### A crystal with a given estimated Vickers hardness among crystals that contain indium

Goal: an estimated Vickers hardness of 6.13 GPa, within 0.08 GPa, among 11 crystals that contain indium. Candidates are calculated singly with LDA in CP2K 2026.2. Previous calculations supply the volume per atom for all candidates. They are collected in the following table.

| candidate | volume per atom (Å³) |
|---|---|
| InAs (zinc blende) | 27.6 |
| AlGaIn2Sb4 (P-4m2) | 30.8 |
| GaIn3As4 (P-43m) | 26.2 |
| Al2In2SbAsP2 (Pmm2) | 24.9 |
| Al2InSb3 (Imm2) | 30.0 |
| AlIn3Sb3P (R3m) | 29.9 |
| Al2GaInSb4 (Pm) | 29.5 |
| In4SbAs3 (P-43m) | 29.1 |
| GaInSbAs (Pmm2) | 27.7 |
| In6SbAsP4 (C222) | 26.7 |
| InAlN2 (P3m1) | 12.7 |

Guide for the search: in earlier results for crystals that contain indium, a larger volume per atom mostly came with a lower estimated Vickers hardness.

The first candidate is AlGaIn2Sb4, with an estimated Vickers hardness of 4.08 GPa. The value falls short of the target. A crystal with a smaller volume per atom is next, GaIn3As4 with 26.2 Å³, and it gives 4.55 GPa. The result is too low. With a smaller volume per atom of 24.9 Å³, Al2In2SbAsP2 is next and gives 5.23 GPa. Below the target: the next choice is InAlN2, with a smaller volume per atom of 12.7 Å³, giving 12.00 GPa. Outcome of the search: no crystal found. The guiding rule, applied to the data collected, narrows the volume per atom of the wanted crystal to the range from 12.7 Å³ to 24.9 Å³. No candidate left untried has a volume per atom inside it. Closest so far: Al2In2SbAsP2, at 5.23 GPa.